## Finding the pressure that gives ScNbAs2 (P-6m2) a target mean nearest-neighbour distance

I searched for the pressure at which the mean nearest-neighbour distance of ScNbAs2 (P-6m2) comes to 2.589 Å, with a tolerance of 0.003 Å, running PBEsol in VASP. Runs are only possible at 0, 2.5, 5, 7.5 and 10 GPa, so I'll stick to those.

At 0 GPa the first calculation gives 2.626 Å. At this point the value is too high. Since pressure usually brings the atoms closer together, I moved to 2.5 GPa, which gave 2.609 Å. A straight line through the last two runs reaches the target at about 5.4 GPa. The nearest setting I can use is 5 GPa, which gives 2.595 Å. The last step helped but wasn't enough, so I went further to 7.5 GPa, which comes out at 2.581 Å. Between the neighbouring settings 5 GPa and 7.5 GPa, the result crosses 2.589 Å, yet both miss the tolerance. The best I have is 5 GPa, at 2.595 Å. If you draw a straight line between the two, it reaches 2.589 Å at about 6.1 GPa.

For reference, this is the full list of runs, in the order they were done.

| pressure (GPa) | mean nearest-neighbour distance (Å) |
|---|---|
| 0 | 2.626 |
| 2.5 | 2.609 |
| 5 | 2.595 |
| 7.5 | 2.581 |